It was to be found at which biaxial strain in the (0001) plane the volume per atom of MoSnS4 (P-6m2) comes to 18.764 Å³, within 0.030 Å³. For this, calculations were run with LDA in CP2K. Calculations are restricted to the settings -0.75, 0, +0.75 and +1.5 %, and no others can be run.

First, a run at +1.5 % was made, giving 19.184 Å³. The run so far gave a value that is too high, and stretching a crystal usually gives it more volume. This points towards 0 %, which was run next and gave 18.764 Å³. The tolerance is met by this value, so the search was concluded.